## Screening point defects in crystals that contain nitrogen by substitution energy

There are 15 point defects in crystals that contain nitrogen to choose from. We want one with a substitution energy of 7.19 eV, give or take 0.40 eV. We calculate one candidate at a time with r2SCAN in VASP 6.6.1.

For each candidate, the change in volume per atom is already known from earlier calculations. The table shows these values.

| candidate | crystal structure | defect | change in volume (%) |
|---|---|---|---|
| Hf3CN2 | P2/m | O-doped, cell of 24 atoms | 0.08 |
| BN | zinc blende | Ga-doped, cell of 54 atoms | 3.17 |
| ZrTiCN | R3m | O-doped, cell of 28 atoms | 0.18 |
| TaNbN | P31m | As-doped, cell of 27 atoms | 4.77 |
| YScInN3 | Cm | C-doped, cell of 24 atoms | 0.86 |
| Sc5AlN6 | P2/m | C-doped, cell of 24 atoms | 1.03 |
| TaWN2 | P-6m2 | C-doped, cell of 36 atoms | 0.16 |
| Nb4N5 | I4/m | P-doped, cell of 36 atoms | 2.35 |
| SiGe5N8 | Pm | C-doped, cell of 28 atoms | 1.33 |
| ZrHfN2 | P-3m1 | Bi-doped, cell of 32 atoms | 2.57 |
| TaNb2VN4 | Pmm2 | Pb-doped, cell of 32 atoms | 2.63 |
| InAlN2 | P3m1 | O-doped, cell of 36 atoms | 0.74 |
| Ga6PN5 | P3m1 | O-doped, cell of 36 atoms | 1.25 |
| ZrHfTiN3 | Imm2 | O-doped, cell of 30 atoms | 0.22 |
| TiCrN2 | P4/mmm | Ni-doped, cell of 32 atoms | 0.03 |

Earlier results for point defects in crystals that contain nitrogen show a trend. Those with a larger change in volume per atom mostly have a higher substitution energy. I used this to choose the next candidate.

Our first candidate is Pb-doped TaNb2VN4, with a calculated substitution energy of 7.90 eV. The result is above the target. The next candidate should have a smaller change in volume per atom. We choose P-doped Nb4N5, at 2.35 %. It gives 3.14 eV. The value is too low, so the next crystal needs a larger change in volume per atom. We try Bi-doped ZrHfN2 (2.57 %) and get 7.41 eV. Bi-doped ZrHfN2 meets the target of 7.19 eV with 7.41 eV. This took three runs.